Tuning the density of Ba3SrNb2O9 (P-3m1) through the strain along [0001] under uniaxial stress

At which strain along [0001] under uniaxial stress does the density of Ba3SrNb2O9 (P-3m1) come to 5.804 g/cm³, within 0.006 g/cm³? This is determined here by calculations with PET-MAD-S 1.6, carried out in UPET 0.3.1. Runs can be performed at -2, -1, 0, +1 and +2 %, and at no settings in between.

A first calculation at +1 % returns 5.834 g/cm³. At this point the result is too high. It is known that stretching a crystal usually lowers its density. This points the search toward +2 %, where the value is 5.803 g/cm³.

The value is close enough to the target, and the search ends after two runs. By interpolation between the results, a value of exactly 5.804 g/cm³ corresponds to about +1.97 %.